Our goal is a minimum direct gap of 1.916 eV, within 0.100 eV, and the candidates are 13 crystals of space group I-42d. Each is calculated separately with LAK using VASP. The structures used here were not relaxed with the same method but had been relaxed beforehand with r2SCAN. Each candidate's mean atomic mass, known beforehand, appears in the table that follows.

```
candidate   mean atomic mass (u)
ZnGeP2                      50.0
SiPbAs2                     96.3
ZnSnP2                      61.5
InCuSe2                     84.1
SiPbP2                      74.3
Ti2GaPt2Sb                 112.9
Ge2SiN4                     32.8
Si2GeC                      35.2
CdZnS2                      60.5
ZnBeS2                      34.6
AgGaS2                      60.4
GaAgTe2                    108.2
BeSiAs2                     46.7
```

For crystals of space group I-42d, earlier results suggest that the mean atomic mass and the minimum direct gap tend to move in opposite directions: a higher mean atomic mass mostly comes with a smaller minimum direct gap. This guides the choice of candidates.

The first candidate is ZnBeS2, and its minimum direct gap comes out as 3.984 eV.

That result is too high, so a crystal with a higher mean atomic mass comes next: SiPbP2, whose mean atomic mass is 74.3 u. It gives 0.767 eV.

A linear estimate from the last two results places the target at a mean atomic mass of roughly 60.1 u. Among those left, AgGaS2, with 60.4 u, is nearest, and its result is 1.975 eV.

With that, the search is over, since this crystal matches the target within the tolerance after three runs.